Finding a target maximum zone-centre phonon frequency without LO shift among crystals that contain antimony

Goal: which of 12 crystals that contain antimony has a maximum zone-centre phonon frequency without LO shift of 236.58 cm⁻¹, within 9.00 cm⁻¹? Maximum zone-centre phonon frequency without LO shift calculated one candidate at a time, with PBE in VASP 6.6.1. Below is the bulk modulus for every candidate, taken from earlier calculations.

```
candidate       structure  bulk modulus (GPa)
Na3SbSe4            I-43m               19.52
GaSb               P4/mmm               46.49
Al2InSb2As             Cm               49.16
Al2GaSb3             P3m1               47.97
Na6BiSb             P-6m2               17.95
In3SbAsP             Imm2               46.72
Na2LiSbI6            P4/m               13.01
InAlSb2               R3m               42.03
Al3GaIn2Sb6          P3m1               43.10
Al3Sb2As            I-4m2               54.25
CsHgSb           P6_3/mmc               19.29
NbFeSb       half-Heusler              167.13
```

We pick using a trend seen before in crystals that contain antimony. Those with a higher bulk modulus mostly have a higher maximum zone-centre phonon frequency without LO shift. The trend is not assumed beyond crystals that contain antimony.

1. Run 1 is InAlSb2. Its maximum zone-centre phonon frequency without LO shift comes out at 298.39 cm⁻¹.
2. The value is too high. With a lower bulk modulus of 17.95 GPa, Na6BiSb is next and gives 188.29 cm⁻¹.
3. Linear estimate: bulk modulus near 28.51 GPa. Nearest remaining candidate is Na3SbSe4, at 19.52 GPa. Got 242.39 cm⁻¹.

This is the one. We stop here.